Among 11 crystals that contain silver, the workflow searches for one with a maximum zone-centre phonon frequency without LO shift of 384.08 cm⁻¹ within 10.00 cm⁻¹. The maximum zone-centre phonon frequency without LO shift is obtained from PBEsol calculations in VASP 6.6.1, one candidate at a time.

The table below lists the mean nearest-neighbour distance of each candidate, taken from earlier calculations.

```
candidate	structure	mean nearest-neighbour distance (Å)
GaAgO2	P6_3/mmc	2.0180
InAgAuSn	P3m1	2.8019
Ag2PtCl6	Fm-3m	2.5079
BeAgPt2	Heusler	2.6255
Y2GaAg	P4/mmm	3.0711
SrGa2Ag3	P6/mmm	2.8008
CaAg2S2	P-3m1	2.6336
GaAgAu2	F-43m	2.7901
TlAgS	Pnma	2.6944
Al3NiAgIr	P4mm	2.5600
YCdAg2	Heusler	2.9720
```

Among crystals that contain silver, a larger mean nearest-neighbour distance has mostly gone with a lower maximum zone-centre phonon frequency without LO shift in earlier results. This trend guides the choice of candidates.

Starting with GaAgO2, the calculated maximum zone-centre phonon frequency without LO shift is 684.14 cm⁻¹. The last result exceeds the target, so Ag2PtCl6 is calculated next, with a larger mean nearest-neighbour distance of 2.5079 Å. It gives 378.67 cm⁻¹. At 378.67 cm⁻¹, the value for Ag2PtCl6 is within the tolerance. The search is complete after two runs.